RbCl (CsCl type): choice of biaxial strain in the (111) plane for a target volume per atom

The target is a volume per atom of 32.809 Å³ for RbCl (CsCl type), with a tolerance of 0.080 Å³. The setting varied is biaxial strain in the (111) plane. Each run is a PBE calculation in VASP 6.6.1. Runs are available only at 0, +1, +2 and +3 %.

At 0 %, the first result is 32.002 Å³. A value that is too low calls for a change of setting. It is known that stretching a crystal usually gives it more volume. This points to +2 %. With +2 %, the value is 32.670 Å³. Still short of the target, though the last step helped. The search goes on to +3 %. There the value is 33.066 Å³. Between +2 % and +3 % there is no further setting. The target of 32.809 Å³ lies between their two results. Each misses it by more than the tolerance. The closer is +2 %, giving 32.670 Å³. A linear estimate places the target near +2.4 %.